We want the share of Cl replaced by Br at which the formation energy of YTaCl8 (P2) reaches -1.61 eV/atom, within 0.02 eV/atom, and we find it with PET-OMat-S+D3(BJ) calculations in UPET. The settings we can actually compute are 0, 25, 62.5, 87.5 and 100 %, and that is the full list.

We start at 62.5 % and get -1.70 eV/atom.

We need a higher value but can't tell the direction from one run, so we check 0 %. It gives -1.96 eV/atom.

If we draw a straight line through the last two points, it reaches the target near 84 %. We run the closest available setting, 87.5 %, and get -1.60 eV/atom.

That falls inside the tolerance around the target, and we are done after three runs.